### Screening of crystals that contain iridium for heat capacity at 300 K

Calculations with PET-OMAD-S in UPET 0.3.1, made for one candidate at a time, are used to identify which of 13 crystals that contain iridium has a heat capacity at 300 K of 17.3 J/(K·mol of atoms), within 0.1 J/(K·mol of atoms).

Known values of the mean atomic mass for all candidates appear in the table below.

```
candidate    structure  mean atomic mass (u)
TiAlCuIr         F-43m                    83
Sc3Ag2Ir         P-3m1                    90
Al2CuIr         P4/mmm                    77
AgIr3       Cu3Au type                   171
ScIr         CsCl type                   119
LiGa2Ir        Heusler                    85
ZrZnIr2        Heusler                   135
Y3Ag2Ir          P-3m1                   112
IrMo              Pmma                   144
TiZnIr2         P4/mmm                   124
IrO2            rutile                    75
V3Ir             Pm-3n                    86
LaIr2      cubic Laves                   174
```

Guided by earlier results for crystals that contain iridium, in which a higher mean atomic mass mostly came with a higher heat capacity at 300 K, the search picks its candidates accordingly.

1. First in line is TiAlCuIr. Its calculated heat capacity at 300 K is 23.6 J/(K·mol of atoms).
2. Since the result exceeds the target, the next candidate is IrO2, with a lower mean atomic mass of 75 u. Its result is 17.3 J/(K·mol of atoms).

Since its value falls within the tolerance, this crystal is the one sought.